Calculations with PBE in GPAW determine at which biaxial strain in the (100) plane the volume per atom of IrWO6 (P4/mmm) reaches 13.57 Å³ within 0.02 Å³. Runs exist for -1, -0.5, 0, +0.5 and +1 % and for no other setting.

At 0 %, the first run yields 13.64 Å³. The current value is too high, and stretching a crystal usually gives it more volume. Accordingly, −0.5 % is tried next and yields 13.56 Å³. This lies within tolerance, so the search stops after two runs. By interpolation, the value would be exactly 13.57 Å³ at about −0.438 %.